The search covers 12 crystals that contain lanthanum. Target: a volume per atom of 13.73 Å³, within 0.60 Å³. Each run is one r2SCAN+rVV10 calculation in VASP for one candidate. For every candidate, we already know the mean atomic mass:

<table>
<tr><th>candidate</th><th>structure</th><th>mean atomic mass (u)</th></tr>
<tr><td>LaNi2Ge2</td><td>I4/mmm</td><td>80.3</td></tr>
<tr><td>LaTiNO2</td><td>I2_12_12_1</td><td>46.6</td></tr>
<tr><td>LaGa6</td><td>Pm-3m</td><td>79.6</td></tr>
<tr><td>LaRu2As2</td><td>I4/mmm</td><td>98.2</td></tr>
<tr><td>LaPdSn</td><td>half-Heusler</td><td>121.3</td></tr>
<tr><td>LaLuAl2O6</td><td>Imm2</td><td>46.4</td></tr>
<tr><td>CaLaAlO4</td><td>I4mm</td><td>38.6</td></tr>
<tr><td>BaLaAlO4</td><td>I4mm</td><td>52.5</td></tr>
<tr><td>La4MgP4O</td><td>P-43m</td><td>72.0</td></tr>
<tr><td>LaZn</td><td>CsCl type</td><td>102.1</td></tr>
<tr><td>LaI3</td><td>R-3</td><td>129.9</td></tr>
<tr><td>LaLuO3</td><td>P3m1</td><td>72.4</td></tr>
</table>

In crystals that contain lanthanum, mean atomic mass and volume per atom mostly rise together: a higher mean atomic mass goes with a larger volume per atom. Earlier results show this, and we use it here.

First candidate: CaLaAlO4. Result: 11.99 Å³.

This is too low. So the next crystal should have a higher mean atomic mass. We take LaLuAl2O6, with mean atomic mass 46.4 u. It gives 10.38 Å³.

LaLuAl2O6 breaks the rule of thumb. Its result moved away from the target. Clearly mean atomic mass is not the only factor. We go on. Since the result is too low, we choose a crystal with a higher mean atomic mass. This is BaLaAlO4, at 52.5 u. Its result is 13.44 Å³.

This crystal meets the target of 13.73 Å³. The search ends after three runs.